An energy above the bulk of 0.18 J/m², to within 0.01 J/m², is sought among 16 sheets that contain tin. Each candidate in turn is calculated with PET-MAD-S 1.6+D3(BJ) in UPET. The table below gives the mean nearest-neighbour distance of each candidate, taken from earlier calculations.

```
candidate           form  mean nearest-neighbour distance (Å)
TiSn4S10        2 layers                                2.524
Mg2SnBr6    single layer                                2.712
SnSeS           2 layers                                2.622
Hf2TiSnS8       2 layers                                2.498
Sn3Se2S4    single layer                                2.594
GeSnSe2S2       3 layers                                2.518
Pt2SnSe4S2      2 layers                                2.469
Sn3Se4S2    single layer                                2.639
W2SnSe2S4   single layer                                2.462
SnPb3I8         2 layers                                3.218
ZrSnS4          4 layers                                2.565
Sn3Se5S     single layer                                2.655
Sn2Se3S         2 layers                                2.649
SnPb3O4     single layer                                2.183
Sn2BrN          2 layers                                2.383
ZrSnSe3S        2 layers                                2.645
```

Among sheets that contain tin, a larger mean nearest-neighbour distance has mostly gone with a lower energy above the bulk in earlier results, and the choice of candidates is guided by this.

For ZrSnS4, the first candidate, the energy above the bulk comes out at 0.34 J/m². This is too high, so the next candidate has a larger mean nearest-neighbour distance: SnPb3I8, with 3.218 Å. It gives 0.18 J/m². This is the crystal sought, as its value is close enough to 0.18 J/m².